## ZnS (zinc blende): finding the biaxial strain in the (001) plane that gives the wanted strain normal to the plane

Goal: a strain normal to the plane of 1.138 % for ZnS (zinc blende), within 0.200 %, by adjusting the biaxial strain in the (001) plane. Calculations: LDA, VASP. I have -2, -1, +1 and +2 % to choose from when setting up runs, and nothing in between.

I began with +2 % and got -2.474 %. The result so far is too low. Since a crystal that is stretched in a plane usually gets thinner across it, I moved to -1 %, which gives 1.205 %. This lies within the tolerance, which ends the search after two runs.